The target is a minimum direct gap of 2.398 eV for Y2InN3 (P-3m1), within 0.009 eV. The corresponding strain along [0001] under uniaxial stress is located by a sequence of GLLB-SC calculations in GPAW. Prior to these calculations, all structures were relaxed with LDA. The available runs are restricted to -2, -1, 0, +1 and +2 %, and no intermediate settings can be computed.

A first calculation at 0 % gives 2.312 eV. This is too low, and a single run does not show in which direction to move. A second run is therefore made at +1 %, giving 2.266 eV.

A linear estimate from the last two runs gives about −1.9 %. Since −2 % is the nearest available setting, it is used next, yielding 2.399 eV. The result is within the tolerance, so the search is complete after three runs.